This record follows a search for the share of Ga replaced by Mg that brings the lattice parameter b of AlGa2Sb3 (C222_1) to 18.71 Å, within 0.01 Å. All runs used PET-MAD-S 1.6 in UPET 0.3.1. Calculations are available only at the following settings: 0, 6.25, 12.5 and 25 %.

We start at 0 %, which gives 18.47 Å. With the first run at the edge of the range and its value too low, there is just one direction left. We continue with 12.5 % and obtain 18.57 Å. Drawing a straight line through the last two results, we expect the target at about 30.0 %. The run at 25 %, the nearest setting we can use, gives 18.71 Å. Since this is within the tolerance, the search is complete.

For reference, all of these runs are collected in the following table, in the order they were carried out.

| share replaced (%) | b (Å) |
|---|---|
| 0 | 18.47 |
| 12.5 | 18.57 |
| 25 | 18.71 |